# Reaching a target minimum direct gap in SrTe (rock salt) by varying the biaxial strain in the (001) plane

We want the biaxial strain in the (001) plane at which SrTe (rock salt) has a minimum direct gap of 2.334 eV. A deviation of up to 0.005 eV is acceptable. The calculations use PBEsol in VASP. Runs are available only at -1.6, -0.8, 0, +0.8 and +1.6 %.

The search starts at 0 %, which gives 2.317 eV. This value is too low. One run does not show which way to go. So a second run is made at -1.6 %, and it gives 2.214 eV. Wrong direction. The run at +0.8 %, on the opposite side, yields 2.332 eV. The target was 2.334 eV. This result lies within the tolerance, so we stop after three runs.